The goal is a volume per atom of 23.0 Å³, to within 0.9 Å³, among 9 crystals that contain yttrium. Candidates are calculated one after another with PBE in VASP.

For all candidates, the mean atomic mass is known in advance:

| candidate | structure | mean atomic mass (u) |
|---|---|---|
| Tb2Y2H | P6/mmm | 99 |
| YF | wurtzite | 54 |
| LaYN2 | P6mm | 64 |
| YCu6ClO8 | Fm-3m | 40 |
| Y4I | P-43m | 97 |
| Y3S | I4/mmm | 75 |
| Tb3YPb | P-62m | 155 |
| Y2Zr | antifluorite | 90 |
| YP3 | I4/mmm | 45 |

Guide for the choice: in earlier results for crystals that contain yttrium, the volume per atom was mostly larger where the mean atomic mass was higher.

Y4I comes first and gives 39.6 Å³. The result is above the target. We move to a lower mean atomic mass and take YCu6ClO8 (40 u), which gives 12.5 Å³. The linear estimate is a mean atomic mass of about 62 u. Of the remaining candidates, LaYN2 comes closest with 64 u, and it gives 19.5 Å³. From the last two results, a linear estimate puts the target near a mean atomic mass of 76 u. The next candidate is therefore Y3S, with 75 u. It gives 26.2 Å³. The search for the target of 23.0 Å³ ends without a result. Based on the results and the guiding rule, the mean atomic mass should be between 64 u and 75 u. None of the untried candidates has a value there. The best result was 26.2 Å³, for Y3S.